## Density of CsInCl4 (P4_2/nmc) as a function of pressure

Target: a density of 3.333 g/cm³ (tolerance 0.060 g/cm³) for CsInCl4 (P4_2/nmc), adjusted through the pressure. Method: PBEsol, GPAW 26.7.0. Within this data set, the setting takes the values 0, 2, 4 and 8 GPa only.

The search starts at 0 GPa, with a result of 2.895 g/cm³. It is known that pressure raises the density. As the value so far is too low, the next run used 2 GPa and yielded 3.355 g/cm³. The result agrees with the target of 3.333 g/cm³ within the tolerance, so no further runs were made. An interpolation between the runs gives about 1.90 GPa as the setting for exactly 3.333 g/cm³.